The question here is which biaxial strain in the (11-20) plane brings the Fermi velocity of IrTe2 (CdI2 type) to 4.84 ×10⁵ m/s, within 0.02 ×10⁵ m/s. I ran rev-vdW-DF2 in CP2K to find it. The available runs cover -1.5, -0.75, 0, +0.75 and +1.5 % and nothing in between.

Starting at 0 %, I obtain 5.02 ×10⁵ m/s. The result lies above the target. I do not yet know which way to go, so I try -0.75 %, which gives 5.12 ×10⁵ m/s.

A linear estimate gives about +1.35 %. The nearest available setting is +1.5 %, and there the value is 4.83 ×10⁵ m/s. That is close enough, so no further runs were needed.